# Selection of a crystal with a given maximum zone-centre phonon frequency without LO shift from crystals that contain silver

Sought is a crystal among 16 crystals that contain silver whose maximum zone-centre phonon frequency without LO shift is 323 cm⁻¹ (within 10 cm⁻¹). Candidates are calculated one after the other with PBEsol, using the unnamed plane-wave code. Known values of mean atomic mass for all candidates are given in the following table.

```
candidate	mean atomic mass (u)
Co2AgW (P4/mmm)	102.4
Ag2SiSe3 (Cmc2_1)	80.1
CuAgRhIr (P3m1)	116.6
Ag3Pt (Pmmm)	129.7
ZnAg2O4 (I4_1/amd)	49.3
CuAgSn3 (P3m1)	105.5
InCu2Ag (P-6m2)	87.4
TaAl3Ag2 (P4mm)	79.6
Ag5Sn (R32)	109.7
TiAl2Ag (I-4m2)	52.4
SrGa2Ag3 (P6/mmm)	91.8
AlCoAg2 (P4/mmm)	75.4
LiAg2 (CdI2 type)	74.2
MnAg (CsCl type)	81.4
AlAg3 (Cu3Au type)	87.6
In3NiAg (P3m1)	102.2
```

The candidates were chosen with the help of a trend seen in earlier results for crystals that contain silver: where the mean atomic mass is higher, the maximum zone-centre phonon frequency without LO shift is mostly lower.

First, MnAg is tried, giving 193 cm⁻¹. The result is below the target. TiAl2Ag, whose mean atomic mass is lower (52.4 u), is calculated next, and 322 cm⁻¹ is obtained. This crystal is therefore the one that was sought, and the search ends after two runs.